Here is our question. At which biaxial strain in the (0001) plane does the band gap of TiGeO3 (R-3) reach 1.902 eV, within 0.010 eV? We answer it with HSEsol calculations in VASP. Before these calculations, the structures were relaxed. The method used for that step was rev-vdW-DF2. Only the following settings can be chosen for a run: -3, -2, -1 and 0 %.

We begin at 0 %. The first run gives 2.059 eV. The first run sat at one end of the range of settings, and its result came out too high. That leaves settings on one side only. The next run, at -2 %, gives 1.926 eV. We are getting closer. To reach the target, we go further, to -3 %. This yields 1.869 eV. No setting hits the target this time. The neighbours -3 % and -2 % give results on either side of 1.902 eV. Neither is within the tolerance. The nearer one is -2 %, at 1.926 eV. If we join the two results with a straight line, it reaches the target at about -2.4 %.